**Search over pressure for a target density of InAs (zinc blende)**

I wanted to find the pressure at which InAs (zinc blende) had a density of 6.12 g/cm³, to within 0.08 g/cm³, and ran LDA calculations in the unnamed plane-wave code to find it. Runs were possible at -2, -1, 0, 0.9, 2.1, 4.5, 9, 15, 22.5 and 30 GPa and at no other settings.

I started at 0 GPa, which gave 5.76 g/cm³. Since pressure raises the density and the current value was too low, the next run went to 0.9 GPa. That run gave 5.84 g/cm³. The last two runs, joined by a straight line, pointed to about 4.05 GPa. The closest setting I could use was 4.5 GPa, and it gave 6.14 g/cm³. With that run inside the tolerance, the search was complete after three runs.